Find one of 10 crystals that contain titanium whose effective electron mass is 0.698 mₑ, within 0.060 mₑ. You compute the candidates one after another using optB88-vdW in SIESTA 5.4.2. You start from structures that were already relaxed with r2SCAN. We start from known values. The next table gives the band gap of each candidate from earlier work.

```
candidate            band gap (eV)
Lu4Ti3O12 (R-3)              2.723
Ba3ZrTi2O9 (P4/mmm)          1.777
SrTiAl2O6 (R32)              1.887
Ba3HfTi2O9 (Amm2)            2.563
HfTi3O8 (P-42m)              2.470
Ba2SrTi3O9 (Cm)              2.114
BaCaTi2O6 (Fm-3m)            1.834
TiSi2GeO8 (P3)               4.277
TiSn3O8 (P3m1)               2.137
TiSiSn2O8 (P3m1)             2.890
```

The choice follows a trend from earlier results for crystals that contain titanium. Where the band gap is larger, the effective electron mass is mostly larger as well.

First you compute HfTi3O8 and get 1.941 mₑ. The result lies above the target. You move to a smaller band gap and pick Ba3ZrTi2O9 (1.777 eV), which yields 0.655 mₑ. That matches the target of 0.698 mₑ, and the search ends after two runs.